### Finding the biaxial strain in the (110) plane that gives BaYAs (I4/mmm) a chosen density

We seek the biaxial strain in the (110) plane at which BaYAs (I4/mmm) has a density of 5.91 g/cm³, to within 0.02 g/cm³. The answer comes from PBE calculations run in VASP. No settings other than -2, -1, 0, +1 and +2 % can be run.

The initial run is made at 0 % and gives 5.72 g/cm³.
Because stretching a crystal usually lowers its density, the search can respond to a value that is too low in a definite way. It continues with -1 %. That run gives 5.81 g/cm³.
A straight line through the last two runs reaches the target at about -2.1 %. The nearest available setting is -2 %, which gives 5.90 g/cm³.
With this value the target is reached within the tolerance. The search is complete.